Target: a lattice parameter a of 3.260 Å for Mo (bcc), within 0.005 Å. The setting to vary is the share of Mo replaced by Au. All runs use MACE-MPA-0 in MACE 0.3.16. Settings are fixed in advance. They are 0, 25, 50 and 75 %, and runs are possible at these only.

At 25 %, the first calculation gives 3.204 Å.

That is too low. The direction is not yet known. A second run goes at 75 %. It gives 3.271 Å.

The results at 25 % and 75 % bracket the target. So 50 %, which lies between, is tried next. It gives 3.247 Å.

No setting meets the target. Its value, 3.260 Å, falls between the results for 50 % and 75 %. These two settings are neighbours. Both miss by more than the tolerance. 75 % comes closest, with 3.271 Å. Linear interpolation puts the target at about 64 %.

This table repeats each run described above. The rows keep the original order.

<table>
<tr><th>share replaced (%)</th><th>a (Å)</th></tr>
<tr><td>25</td><td>3.204</td></tr>
<tr><td>75</td><td>3.271</td></tr>
<tr><td>50</td><td>3.247</td></tr>
</table>